Hunting for a particular effective electron mass among crystals that contain indium

We look for a crystal with an effective electron mass of 0.32 mₑ, within 0.01 mₑ, among 13 crystals that contain indium, calculating one candidate after another with PBEsol in the unnamed plane-wave code. The band gap of every candidate is known from earlier calculations and is listed here.

```json
[
  {"candidate": "LuGa4In3O12 (R3)", "band gap (eV)": 1.87},
  {"candidate": "Y4AlGaIn4N10 (Pm)", "band gap (eV)": 1.42},
  {"candidate": "ScAl2InN4 (P-42m)", "band gap (eV)": 2.32},
  {"candidate": "ScInSi2O7 (C2)", "band gap (eV)": 3.61},
  {"candidate": "LiMg2InS4 (I-42m)", "band gap (eV)": 2.65},
  {"candidate": "Y3In2N5 (Immm)", "band gap (eV)": 0.89},
  {"candidate": "Al3Ga2InAsP5 (Cm)", "band gap (eV)": 1.34},
  {"candidate": "ScInO3 (Cm)", "band gap (eV)": 2.41},
  {"candidate": "YAl4Ga4InN10 (Pm)", "band gap (eV)": 1.15},
  {"candidate": "Sc4Ga3InN8 (P2/m)", "band gap (eV)": 0.81},
  {"candidate": "AlGaInAs3 (Imm2)", "band gap (eV)": 0.45},
  {"candidate": "Y2ScGa2InN6 (Cm)", "band gap (eV)": 1.37},
  {"candidate": "CaGaInTe4 (I-4)", "band gap (eV)": 0.66}
]
```

Among crystals that contain indium, a larger band gap has usually gone hand in hand with a larger effective electron mass. That pattern steers the search.

First up is ScInSi2O7: its effective electron mass comes out at 0.52 mₑ.

Too high, so we turn to a smaller band gap, choosing LuGa4In3O12 (1.87 eV), which gives 0.23 mₑ.

A linear estimate from the two latest results places the target at about 2.41 eV in band gap. ScInO3, at 2.41 eV, is the closest remaining candidate, giving 0.33 mₑ.

This is the crystal being sought, so the search ends here.